The question here is at which strain along [0001] under uniaxial stress the electron mean free path at 300 K of WC (WC type) reaches 26.28 nm, within 0.10 nm. Calculations with PBEsol in the unnamed plane-wave code answer it. One thing to be aware of is that the setting cannot be varied freely. Runs are possible at -2.4, -1.2, 0, +1.2 and +2.4 % and at no other values.

At 0 %, the starting point, the result is 25.13 nm. That is too low, and one run alone does not tell which way to go, so the second run is at +2.4 %. It gives 27.15 nm.

From the last two runs, a linear estimate gives about +1.4 %. Taking the nearest available setting, +1.2 %, the result is 26.24 nm. Since this is within the tolerance, the search is finished, with three runs in total.

Here are the same runs again as a table, in the order they were done.

| strain (%) | electron mean free path at 300 K (nm) |
|---|---|
| 0 | 25.13 |
| 2.4 | 27.15 |
| 1.2 | 26.24 |